## HfTi3N2 (Amm2): finding the thickness of a film with (010) faces for a given mean nearest-neighbour distance

The task is to find the thickness of a film with (010) faces at which HfTi3N2 (Amm2) has a mean nearest-neighbour distance of 2.058 Å, within 0.001 Å. The runs use PET-OMAD-S in UPET. Only the following settings are available: 3.5, 7, 10.4 and 13.9 Å.

The first run is at 13.9 Å. It gives 2.075 Å.

A value that is too high at an end setting leaves one direction open. The search takes that direction. 7 Å gives 2.058 Å. The run at 7 Å gives 2.058 Å. This meets the target of 2.058 Å. The search took two runs.